## Screening crystals that contain iodine for a target volume per atom

Among 11 crystals that contain iodine, a crystal with a volume per atom of 22.06 Å³, within 0.70 Å³, is sought. Each candidate is calculated in turn with SevenNet-0+D3(BJ) using SevenNet 0.13.0. The table below gives the known mean atomic mass of each candidate.

\begin{tabular}{lrr}
\hline
candidate & structure & mean atomic mass (u) \\
\hline
LiI & zinc blende & 66.9 \\
KI & rock salt & 83.0 \\
CaZrI2O2 & P4mm & 69.5 \\
AlI3O9 & P6\_3 & 42.4 \\
BaIF & P4/nmm & 94.4 \\
AuBiAsI & R3m & 151.9 \\
ZrI4 & P2/c & 119.8 \\
SbI3F8 & P-1 & 54.5 \\
CdI2 & R-3m & 122.1 \\
HgI & I4/mmm & 163.7 \\
Cs2PtI6 & Fm-3m & 135.8 \\
\hline
\end{tabular}

As a guide, earlier data on crystals that contain iodine show that the volume per atom is mostly larger for those whose mean atomic mass is higher. The calculation for AuBiAsI, chosen first, gives a volume per atom of 33.36 Å³. Since the value exceeds the target, a crystal with a lower mean atomic mass is chosen next. This is BaIF, at 94.4 u, which gives 28.95 Å³. The result is too high. The next candidate, LiI, has a lower mean atomic mass (66.9 u) and gives 30.79 Å³. For LiI, the result departed from the target, in contrast to the expected trend. This shows that the mean atomic mass alone does not decide the result. The search continues. Since the value exceeds the target, a crystal with a lower mean atomic mass is chosen next. This is AlI3O9, at 42.4 u, which gives 14.02 Å³. A straight line through the last two results puts the target at a mean atomic mass of about 54.1 u. Of the remaining candidates, SbI3F8 comes nearest (54.5 u) and gives 21.60 Å³. The result agrees with the target of 22.06 Å³ within the tolerance. The search ends with this crystal.